### A search of crystals that contain tungsten for a given transverse speed of sound

The target is a transverse speed of sound of 1.87 km/s, within 0.09 km/s. The candidates are 9 crystals that contain tungsten. They are calculated one after the other with PET-OMat-S in UPET. The mean atomic mass is known for every candidate. It is given below:

| candidate | mean atomic mass (u) |
|---|---|
| NiW3 (Cu3Au type) | 152.6 |
| NbAlWC (P-3m1) | 78.9 |
| TaWMo2N4 (P3m1) | 76.6 |
| WSBr (F-43m) | 98.6 |
| W3MoN4 (P-6m2) | 87.9 |
| TaW4Mo3 (Cmmm) | 150.5 |
| W2Mo4Si3 (C2) | 92.9 |
| W2MoSi6 (Immm) | 70.2 |
| Nb5W3 (Cmm2) | 127.0 |

Earlier results for crystals that contain tungsten show that a higher mean atomic mass mostly goes with a lower transverse speed of sound. This guides the choice among these candidates.

W2Mo4Si3 is calculated first and gives 2.18 km/s. Too high. Next comes WSBr, whose mean atomic mass is higher at 98.6 u. Its result is 1.91 km/s. WSBr gives 1.91 km/s and meets the target. The search needed two runs.